Which of 9 crystals of three elements has an estimated Vickers hardness of 38.6 GPa (tolerance 1.0 GPa)? Candidates are evaluated sequentially with AM05 in VASP 6.6.1. Earlier calculations give the mean nearest-neighbour distance of each candidate:

\begin{tabular}{lrr}
\hline
candidate & structure & mean nearest-neighbour distance (Å) \\
\hline
AlGa2As3 & I-4m2 & 2.458 \\
B4SbAs3 & P-43m & 2.106 \\
Al3SbAs2 & I-4m2 & 2.512 \\
B4Sb3As & P-43m & 2.169 \\
B3PN2 & I-4m2 & 1.668 \\
In4Sb3P & P-43m & 2.690 \\
AlGa2Sb3 & I-4m2 & 2.659 \\
In3Sb2P & Imm2 & 2.650 \\
B3PN2 & Imm2 & 1.640 \\
\hline
\end{tabular}

The selection is guided by earlier results for crystals of three elements: in these, the estimated Vickers hardness mostly falls as the mean nearest-neighbour distance rises. For B4SbAs3, the first candidate, the calculated estimated Vickers hardness is 17.2 GPa. The value falls short of the target. B3PN2 (Imm2), whose mean nearest-neighbour distance is smaller at 1.640 Å, is calculated next. It gives 38.2 GPa. This crystal meets the criterion. The search ends after two runs.